## Screening crystals of space group I222 by formation energy

There are 13 crystals of space group I222 to choose from, and the goal is a formation energy of −0.99 eV/atom within 0.10 eV/atom. Candidates are calculated in turn with MACE-MPA-0 in MACE. Here is the mean nearest-neighbour distance of each candidate, taken from earlier calculations:

```
candidate,mean nearest-neighbour distance (Å)
CaAlGaTe4,2.768
Na4ZnCdS4,2.561
Cs4MnCoS4,2.780
Cs4VInP4,2.815
K3Nb2Ag6PS12,2.431
GaInSe2,2.709
GaInTe2,2.913
K3NbAg6P2S12,2.380
ZrTi2NbGe4O16,1.937
Hf2Ti4SiGeO16,1.905
ZrHf4GeO12,1.898
GaInS2,2.575
SrAlGaTe4,2.788
```

The choice follows a trend seen in earlier results for crystals of space group I222: those with a larger mean nearest-neighbour distance mostly have a higher formation energy as well.

The first candidate is SrAlGaTe4, with a formation energy of −0.81 eV/atom. To bring the value down, the next candidate has a smaller mean nearest-neighbour distance: GaInSe2 (2.709 Å). The result is −0.45 eV/atom. The value for GaInSe2 went away from the target despite its mean nearest-neighbour distance, so that property alone does not settle it. The search goes on from here. To bring the value down, the next candidate has a smaller mean nearest-neighbour distance: Na4ZnCdS4 (2.561 Å). The result is −0.94 eV/atom. The value is acceptably close to −0.99 eV/atom, which makes this crystal the answer.